Among 13 crystals that contain aluminium, the aim is to find one whose band gap is 1.44 eV, within 0.10 eV. Each candidate is calculated in turn with PBE+D3(BJ) using CP2K. Structural relaxation was done beforehand with PBE, a different method from that of the calculations themselves. The candidates and their known mean atomic mass are as follows:

| candidate | structure | mean atomic mass (u) |
|---|---|---|
| Al4GaP5 | R3m | 33.3 |
| AlInSe3 | R-3c | 75.7 |
| Al4Pb | R-3m | 63.0 |
| BaCaAl4Si2Pb2 | P3m1 | 75.6 |
| Al3As2P | P3m1 | 43.6 |
| Al6GaAs7 | R3m | 54.0 |
| Al2In3Sb3As2 | Imm2 | 91.4 |
| Al2Ga2InAs5 | Cm | 68.3 |
| LiAlSiGeO6 | C2 | 23.1 |
| AlGaPN | Pmm2 | 35.4 |
| Al4GaAs5 | R3m | 55.2 |
| AlGa3In3As7 | R3m | 78.9 |
| AlGaO3 | R-3 | 28.9 |

The choice is guided by a trend seen in earlier results for crystals that contain aluminium: those with a higher mean atomic mass mostly show a smaller band gap.

1. The search starts with LiAlSiGeO6, whose band gap comes out as 4.00 eV.
2. Since the value is too high, the search turns to a higher mean atomic mass, choosing Al4Pb (63.0 u). It gives 0.00 eV.
3. A straight line through the last two results puts the target at a mean atomic mass of about 48.6 u. Among the crystals left, Al3As2P comes nearest, at 43.6 u, and gives 1.51 eV.

This is the crystal the search was looking for, found after three runs.